Among 11 crystals of space group Pm-3m that contain carbon, we look for one with a longitudinal speed of sound within 0.1 km/s of 5.8 km/s. Calculations with PET-MAD-S 1.6 in UPET 0.3.1 are run for one candidate at a time. We already know the mean atomic mass of each candidate. The values are these:

```
candidate,mean atomic mass (u)
Sc3GaC,43.3
Hf4BC3,95.1
La3YC,103.5
Ti4C3N,30.2
Sc3SnC,53.1
Ta3NbC4,85.5
Zr3TaC4,62.8
Ca3TeC,52.0
TaMo3C4,64.6
La3TlC,126.6
In4CN3,64.2
```

For crystals of space group Pm-3m that contain carbon, earlier results show that mean atomic mass and longitudinal speed of sound mostly move in opposite directions: a higher mean atomic mass usually means a lower longitudinal speed of sound. The choice follows from this. We begin with Sc3SnC. Its longitudinal speed of sound comes out as 6.4 km/s. The result is above the target. We therefore turn to a crystal with a higher mean atomic mass, namely Zr3TaC4 (62.8 u), and obtain 7.2 km/s. Contrary to expectation, the result for Zr3TaC4 lies further from the target. The mean atomic mass is only a rough guide, and we continue. To bring the value down, we pick a crystal whose mean atomic mass is higher: Hf4BC3, at 95.1 u. The result is 5.8 km/s. No further crystals need to be checked, since this one is within the tolerance of the target.